The objective is to find, among 9 crystals of space group R32 that contain tin, a crystal whose bulk modulus is 146.36 GPa within 4.00 GPa. Each candidate is calculated separately with PBEsol in the unnamed plane-wave code. The table below lists the formation energy of each candidate, as known from earlier calculations.

| candidate | formation energy (eV/atom) |
|---|---|
| MgSnO3 | −2.15 |
| Au5Sn | −0.06 |
| Si5Sn | 0.35 |
| Ni5Sn | −0.09 |
| In5Sn | 0.01 |
| Pd5Sn | −0.36 |
| ZnSnO3 | −1.58 |
| CdSnO3 | −1.46 |
| Ag5Sn | −0.04 |

The selection relies on a trend seen in earlier results for crystals of space group R32 that contain tin: those with a higher formation energy mostly have a lower bulk modulus. The initial candidate is Ag5Sn, which gives 108.27 GPa. Since the result falls short of the target, the next candidate should have a lower formation energy. This is Pd5Sn (−0.36 eV/atom), which gives 188.17 GPa. From a straight line through the previous two results, the target should lie at a formation energy of about −0.19 eV/atom. The nearest remaining crystal, Ni5Sn at −0.09 eV/atom, gives 202.00 GPa. The calculation for Ni5Sn runs against the rule of thumb, moving the result away from the target. Other influences besides the formation energy must be present. The search continues. With the result too high, a candidate with a higher formation energy is selected, namely Au5Sn at −0.06 eV/atom. It yields 146.55 GPa. This is the crystal in question, and no further candidates are examined.